### Finding the thickness of a film with (110) faces that gives ScAl (CsCl type) a chosen work function

For ScAl (CsCl type), I searched for the thickness of a film with (110) faces that gives a work function of 3.842 eV within 0.010 eV, using calculations with RPBE in VASP. The atomic positions and cell shapes come from a relaxation that I had done before with PBEsol. My calculations are limited to the settings 7.1, 11.8, 16.6 and 21.3 Å.

The first calculation was at 11.8 Å, and the result was 3.655 eV.
With the value too low and only one point so far, I needed a second run to see the trend. At 21.3 Å I got 3.567 eV.
To correct the wrong direction of the last step, I ran 7.1 Å next and obtained 3.844 eV.
That is close enough to the target of 3.842 eV, and the search ended after three runs.